**Al3Ir (R-3m): choosing the strain along [1-100] under uniaxial stress to reach a target mean nearest-neighbour distance**

The target is a mean nearest-neighbour distance of 2.635 Å for Al3Ir (R-3m), with a tolerance of 0.001 Å. We vary the strain along [1-100] under uniaxial stress and calculate each setting with vdW-DF-cx in SIESTA 5.4.2. We can run the calculation at -2.4, -1.6, -0.8 and 0 %, and at no other setting.

The first run, at 0 %, gives 2.639 Å. The result so far is too high, and stretching a crystal usually moves its atoms apart. On that basis the search continues with -0.8 %, which returns 2.635 Å. This is within the tolerance, so the search ends here.